Choosing the biaxial strain in the (010) plane that gives Hf3TiN4 (C2/m) a wanted in-plane stress

The question is at which biaxial strain in the (010) plane the in-plane stress of Hf3TiN4 (C2/m) reaches 7.6 GPa, within 0.8 GPa. Calculations with PBE in the unnamed plane-wave code answer it. The only settings that can be computed are -1.5, -0.75, +0.75 and +1.5 %.

A first calculation at +0.75 % yields 3.7 GPa.

The last value was too low. It is known that more stretching needs more tensile stress. We therefore try +1.5 %. With this setting the result is 7.2 GPa. The result lies within the tolerance. The search took two runs in total.